## Locating the pressure that yields a desired minimum direct gap for SnBr4 (P2_1/c)

At which pressure does the minimum direct gap of SnBr4 (P2_1/c) reach 2.574 eV, within 0.020 eV? We answer this with r2SCAN+D3(BJ) calculations in VASP. Only the settings 0, 2, 4 and 6 GPa are admissible for the calculations.

At 0 GPa, the initial calculation yields 2.979 eV. The opening run at the edge of the range produced a value that is too high. With one side excluded, the search continues at 2 GPa, which yields 2.720 eV. From a straight line through the last two runs, the target lies near 3.1 GPa. Running at the nearest setting, 4 GPa, yields 2.586 eV. No further adjustment is required, as this result meets the tolerance.